Calculations with HSE06 in VASP 6.6.1, performed for one candidate at a time, were used to find which of 11 crystals with the spinel structure has a band gap of 5.622 eV, within 0.100 eV. All calculations were performed on structures relaxed beforehand with PBE. For every candidate, the mean atomic mass is available beforehand, as listed below.

| candidate | mean atomic mass (u) |
|---|---|
| CaY2Se4 | 76 |
| Sc2CdS4 | 47 |
| Al2CdSe4 | 69 |
| LiMn2Se4 | 62 |
| ZnIn2S4 | 60 |
| Y2CdSe4 | 87 |
| Lu2CdS4 | 84 |
| ZnAl2O4 | 26 |
| LiMn2Te4 | 90 |
| Y2CdS4 | 60 |
| MgRh2O4 | 42 |

Guided by earlier results for crystals with the spinel structure, candidates were chosen on the basis that a higher mean atomic mass mostly goes with a smaller band gap among them.

For LiMn2Te4, the first candidate, the calculated band gap is 0.000 eV. The result falls short of the target. Moving to a lower mean atomic mass, we calculated ZnAl2O4 (26 u) and obtained 5.679 eV. The search among crystals stopped here, with the sought crystal identified after two runs.